# GeO2 (Pbcn): steering its minimum direct gap with the biaxial strain in the (001) plane

We look for the biaxial strain in the (001) plane that gives GeO2 (Pbcn) a minimum direct gap of 3.680 eV, within 0.020 eV, using HSEsol calculations in the unnamed code. All geometries had first been relaxed with r2SCAN, a different method from the one used here. The available runs cover -1.5, -0.75, 0, +0.75 and +1.5 % and nothing in between.

Starting from 0 %, the calculation gives 3.912 eV. That is too high, and a single run does not show which way to go, so a second run follows at +0.75 %. It gives 3.801 eV. A linear estimate from the last two results points to about +1.57 %. We run the nearest available setting, +1.5 %, and get 3.692 eV. With the target reached within the tolerance, no further runs are needed. In total the search took three runs.